The question here is which of 10 crystals that contain tin has a longitudinal speed of sound of 5.16 km/s to within 0.20 km/s. We calculate the longitudinal speed of sound candidate by candidate with GFN1-xTB, using tblite 0.8.0.

The table below gives the mean atomic mass of each candidate, which is known beforehand.

| candidate | mean atomic mass (u) |
|---|---|
| Si2Sn (I4_1/amd) | 58.29 |
| SiGe7Sn4 (P3m1) | 84.28 |
| Ge4Sn (I-4m2) | 81.85 |
| Si3SnC4 (Cm) | 31.38 |
| Si8Ge3Sn (Cm) | 46.77 |
| Si5SnC2 (Amm2) | 35.39 |
| Si3Sn (R-3m) | 50.74 |
| Si3SnC4 (P-43m) | 31.38 |
| SiGe6Sn5 (P31m) | 88.12 |
| Si9GeSn6 (R3m) | 64.85 |

In earlier results for crystals that contain tin, candidates with a higher mean atomic mass mostly had a lower longitudinal speed of sound, so we let the mean atomic mass steer the search.

The first candidate is Si3Sn, with a longitudinal speed of sound of 5.99 km/s. The result exceeds the target, which points to a higher mean atomic mass. We therefore take Si2Sn (58.29 u) and obtain 5.54 km/s. A straight line through the last two results puts the target at a mean atomic mass of about 64.67 u. Of the candidates left, Si9GeSn6 comes nearest, with 64.85 u, and it gives 4.25 km/s. In short, the search comes up empty. Judging by the results so far and the rule we followed, the wanted crystal should have a mean atomic mass between 58.29 u and 64.85 u, but the candidates not yet computed all lie outside this range. The closest value we obtained was 5.54 km/s, for Si2Sn.